Biaxial strain in the (001) plane required for a target mean nearest-neighbour distance of FeS2 (Pnnm)

Calculations with LDA in VASP determine the biaxial strain in the (001) plane at which the mean nearest-neighbour distance of FeS2 (Pnnm) comes to 2.201 Å, within 0.002 Å. The accessible settings are limited to -1, 0, +1 and +2 %.

First run: -1 %, with 2.162 Å.

Because stretching a crystal usually moves its atoms apart, a value that is too low calls for a move to 0 %. That setting gives 2.181 Å.

By a straight line through the last two results, the target lies at about +1.1 %. Run at the nearest setting, +1 %: 2.201 Å.

The result is within the tolerance, so the search stops here, after three runs.